Screening crystals of the CdI2 type by longitudinal speed of sound

The task is to find which of 15 crystals of the CdI2 type has a longitudinal speed of sound of 4.28 km/s, within 0.10 km/s. The longitudinal speed of sound is calculated with PET-OMAD-S in UPET, one candidate at a time.

What we know in advance is the mean atomic mass of each candidate, shown in the table below.

| candidate | mean atomic mass (u) |
|---|---|
| Ag2O | 77.2 |
| LiCu2 | 44.7 |
| Nb2Mo | 93.9 |
| PdTe2 | 120.5 |
| CaSi2 | 32.1 |
| V2B | 37.6 |
| CaGe2 | 61.8 |
| PtRu2 | 132.4 |
| Ta2C | 124.6 |
| BaGe2 | 94.2 |
| SrSi2 | 47.9 |
| Ta2Nb | 151.6 |
| Ta2Mo | 152.6 |
| Ag2F | 78.2 |
| Al2Mo | 50.0 |

Within crystals of the CdI2 type, earlier results show a higher mean atomic mass mostly paired with a lower longitudinal speed of sound, and this is what guides the choice here.

1. We begin with PtRu2 and obtain 5.64 km/s.
2. The result lies above the target. We therefore turn to a crystal with a higher mean atomic mass, namely Ta2Mo (152.6 u), and obtain 4.33 km/s.

This crystal satisfies the search, which ends here after two runs.